### Search of crystals of space group I4/mmm for a set value of density of states near the Fermi level

This section records a search among 13 crystals of space group I4/mmm for one with a density of states near the Fermi level of 0.29 states/eV per atom, with a tolerance of 0.02 states/eV per atom. Candidates are calculated one after another with RPBE using GPAW. The following table lists the volume per atom of the candidates, drawn from calculations carried out earlier.

```
candidate  volume per atom (Å³)
TaAl3                      16.3
LaMn2Si2                   17.6
LaFe2Si2                   16.8
BaMo2As2                   23.1
LaNi2P2                    15.9
BaRu2P2                    20.7
Ta2NbC3                    11.4
SrPd2As2                   21.1
BaCr2As2                   22.9
LaPd2Si2                   19.0
MoGe2                      15.6
LaPd2As2                   20.4
TiTa2C3                    11.1
```

Among crystals of space group I4/mmm, a larger volume per atom has mostly gone with a higher density of states near the Fermi level in earlier results, and the choice of candidates is guided by this.

The first candidate is LaNi2P2, with a density of states near the Fermi level of 0.42 states/eV per atom.

Too high, so the search moves to a smaller volume per atom. Ta2NbC3, at 11.4 Å³, yields 0.29 states/eV per atom.

The search therefore ends here, after two runs, with this crystal as the answer.